Which share of Se replaced by Te gives ZnSe (zinc blende) a volume per atom of 24.3 Å³? We accept any result within 0.3 Å³. To find out, we run Stillinger-Weber calculations in LAMMPS. Only the following settings can be chosen for a run: 0, 25, 50, 75 and 100 %.

The first run is at 75 %. It gives 26.9 Å³. We are too high. A single run cannot show the right direction. The second run, at 100 %, gives 28.4 Å³.

A straight line through the two latest points crosses the target at roughly 32 %. So we go to 25 %, the nearest setting. This gives 24.3 Å³. This is within the tolerance. So the search stops here.